Adjusting biaxial strain in the (0001) plane to reach a target volume per atom in InAg2AuPd (R3m)

This search looks for the biaxial strain in the (0001) plane that brings the volume per atom of InAg2AuPd (R3m) to 18.155 Å³ within 0.030 Å³. All runs use MACE-MPA-0 in MACE 0.3.16. For now, the runs are limited to the settings -3.6, -2.4, -1.2 and 0 %.

The first run, at 0 %, gives 18.578 Å³. Our value at this stage is too high, and stretching a crystal usually gives it more volume. The next setting is therefore −1.2 %, with a result of 18.357 Å³. A straight line through the last two runs reaches the target at about −2.3 %. The nearest available setting is −2.4 %, which gives 18.142 Å³. Being within the tolerance, this result concludes the search.